# Screening crystals of three elements by band gap

I look for a band gap of 0.549 eV, within 0.100 eV, among 14 crystals of three elements. The calculations are done with WC in SIESTA, one crystal at a time. For the structures I relied on a prior relaxation with PBEsol, a separate method from the one behind these numbers. What I have to start with is the mean atomic mass of each candidate, listed below.

```
candidate,structure,mean atomic mass (u)
Sc5InN6,P2/m,35.30
ZrHfO4,R-3m,55.62
Ni6PdPt,P4/mmm,81.71
Mg3B2O6,Pnnm,17.32
YNbO4,P2/c,40.97
Ti4GeC3,P-43m,37.52
GaIn4Sb5,Imm2,113.78
AgAuS,Cmcm,112.30
TiWO4,I-4m2,49.28
HfMoN2,P-6m2,75.61
Mn2P2O7,C2/m,25.80
AlCuO2,Pna2_1,30.63
VW3N4,P-6m2,82.31
AlCuO2,P6_3/mmc,30.63
```

Within crystals of three elements, earlier results point to a trend: the mean atomic mass and the band gap mostly move in opposite directions. I choose the next candidate with this in mind.

I start with AlCuO2 (P6_3/mmc), whose band gap comes out at 1.939 eV. Too high, then. I move to ZrHfO4, whose mean atomic mass is higher at 55.62 u, and get 3.380 eV. With ZrHfO4 the value went the wrong way, contrary to the rule of thumb. Clearly the mean atomic mass does not decide everything, and the search continues. Since the value lies above the target, I choose a crystal with a higher mean atomic mass. This is GaIn4Sb5 (113.78 u), which gives 0.000 eV. Drawing a straight line through the two latest points, I expect the target at a mean atomic mass of about 104.33 u. I take AgAuS, at 112.30 u, the nearest one left, and obtain 0.501 eV. This is near enough to 0.549 eV, and I take this crystal as the one sought.